**Dependence of the minimum direct gap of Ga2AsCl (Pmn2_1) on biaxial strain in the (001) plane**

For Ga2AsCl (Pmn2_1), the biaxial strain in the (001) plane that gives a minimum direct gap of 1.253 eV within 0.030 eV is determined with PBEsol, using VASP 6.6.1. The available settings are limited to -2, -1, 0, +1 and +2 %.

A first run is made at 0 % and gives 0.974 eV. The value lies below the target. To establish the direction, a further run is made at -1 %, which gives 1.110 eV. A straight line through the last two runs reaches the target at about -2.1 %. The nearest available setting, -2 %, gives 1.237 eV. At -2 %, the value of 1.237 eV lies within the tolerance of the target, and the search is ended after three runs.